This section looks for the pressure that gives Ta2O5 (C2/c) a band gap of 3.209 eV, allowing a tolerance of 0.008 eV. The calculations were carried out with SOGGA in VASP. Prior to the calculations reported here, each structure was relaxed with r2SCAN. In practice, runs were possible at the following settings and no others: 0, 3, 6 and 9 GPa.

A first run was made at 0 GPa, and the result is 3.140 eV. The first run used the setting at one end of the available range, and the value it gave was too low. This meant that only the settings on one side of it were left to try, so the next run used 6 GPa, which gave 3.256 eV.

A linear estimate based on the last two runs gives about 3.6 GPa. The nearest available setting is 3 GPa, and there the result is 3.206 eV. This meets the target: at 3 GPa the value is 3.206 eV, after three runs in total.

All the calculations mentioned so far are collected in the table below, in chronological order.

| pressure (GPa) | band gap (eV) |
|---|---|
| 0 | 3.140 |
| 6 | 3.256 |
| 3 | 3.206 |